**Biaxial strain in the (110) plane required for a target maximum zone-centre phonon frequency without LO shift in GaN (zinc blende)**

This memo describes a search for the biaxial strain in the (110) plane at which GaN (zinc blende) has a maximum zone-centre phonon frequency without LO shift of 539.4 cm⁻¹, within 2.0 cm⁻¹. Each run is a calculation with PBEsol+D3(BJ) in the unnamed plane-wave code. Calculations can be run only at the following settings: -1.2, 0, +1.2 and +2.4 %.

At 0 %, the first calculation gives 550.4 cm⁻¹. The result is too high. To see which way to move, a second run is made at +1.2 %, giving 540.3 cm⁻¹. This is within the tolerance, so the search ends here after two runs.